# Films that contain nitrogen: search for a crystal with the required ionisation energy

Calculations with PBE in SIESTA were run one candidate at a time to find which of 15 films that contain nitrogen gives an ionisation energy of 6.765 eV within 0.100 eV. The band gap of each candidate was already known from earlier calculations and is listed below.

| candidate | crystal structure | film | band gap (eV) |
|---|---|---|---|
| Ga3AsPN(11-20) | P3m1 | 7.5 Å | 1.0 |
| Al2B2PN3(010) | Cm | 4.0 Å | 0.7 |
| AlInSbN(11-20) | P3m1 | 3.9 Å | 1.5 |
| AlGaAsN(11-20) | P3m1 | 7.2 Å | 0.5 |
| Al2Ga2PN3(110) | Fmm2 | 4.8 Å | 1.0 |
| LiAgSi4N6(110) | – | 9 Å, Ag at the surface | 2.1 |
| Y2ScInN4(100) | I-4m2 | 9.6 Å | 1.1 |
| Sc3InN4(010) | C2/m | 8.1 Å | 0.4 |
| Al5GaN6(10-10) | P31m | 4.7 Å | 1.9 |
| Al2InN3(11-20) | P3m1 | 8.1 Å | 1.1 |
| BN(110) | zinc blende | 12.8 Å | 2.5 |
| GaAlN2(11-20) | P3m1 | 9.5 Å | 2.3 |
| BaSiN2(001) | Cmce | 11.5 Å | 2.2 |
| Ga2PN(11-20) | R3m | 3.6 Å | 2.4 |
| LaYSc2In2N6(110) | – | 10 Å, La at the surface | 0.5 |

For films that contain nitrogen, earlier results indicated that the ionisation energy was mostly higher where the band gap was larger. The search made use of this.

The first candidate was AlGaAsN(11-20), with an ionisation energy of 4.991 eV. Since the value fell short of the target, AlInSbN(11-20) was chosen for its larger band gap of 1.5 eV. The result was 4.920 eV. With AlInSbN(11-20), the value moved away from the target even though the band gap suggested otherwise. The search continued with this in mind. With the result too low, the search moved to a larger band gap: BN(110) (2.5 eV), which gave 6.702 eV. The result met the target of 6.765 eV within the tolerance, so this was the crystal being sought.